At what biaxial strain in the (001) plane does the mean nearest-neighbour distance of WSiC2 (Cm) come to 1.902 Å, to within 0.001 Å? I looked for it with PET-OMat-S, run in UPET. I can only run it at -2.4, -1.6, -0.8 and 0 %.

I started at 0 %. That gives 1.921 Å. The current value is too high. The relevant fact here is that stretching a crystal usually moves its atoms apart. Following it, the next setting is −1.6 %. That run gives 1.908 Å. The linear estimate from the last two runs is about −2.34 %. I used −2.4 %, the closest setting, and got 1.902 Å. That result meets the target within the tolerance. No further runs are needed.

For reference, this is the full list of runs in order.

| strain (%) | mean nearest-neighbour distance (Å) |
|---|---|
| 0 | 1.921 |
| −1.6 | 1.908 |
| −2.4 | 1.902 |